Strain along [010] under uniaxial stress needed for a given density of states near the Fermi level in ScNbFe2Mo2 (Imm2)

At what strain along [010] under uniaxial stress does the density of states near the Fermi level of ScNbFe2Mo2 (Imm2) come to 1.05 states/eV per atom, within a tolerance of 0.01 states/eV per atom? Calculations with PW91 in VASP are used to find out. Calculations for this entry are available only at -1, -0.5, 0, +0.5 and +1 %.

The opening run is made at 0 % and comes out at 1.10 states/eV per atom. The value lies above the target. With only one point it is unclear in which direction to move, so the next run is at -0.5 %. It gives 1.12 states/eV per atom.

Taking a straight line through the previous two runs, the target falls at about +1.25 %, and the closest setting that can be used, +1 %, produces 1.05 states/eV per atom. The value is close enough to the target of 1.05 states/eV per atom, which ends the search after three runs.